Target: a lattice parameter a of 7.7834 Å for ZnSO4 (F-43m), within 0.0080 Å. The pressure is varied in PBEsol runs with VASP 6.6.1. Settings are limited to 0, 1.5, 3, 4.5 and 6 GPa.

The first run, at 3 GPa, gives 7.6968 Å.

Pressure usually shortens the lattice parameters. With the current value too low, the next setting is 1.5 GPa, which yields 7.7402 Å.

A straight line through the two latest runs hits the target at about 0.0 GPa. At 0 GPa, the nearest available setting, the result is 7.7879 Å.

The target, 7.7834 Å, is reached within tolerance, so the search ends here after three runs.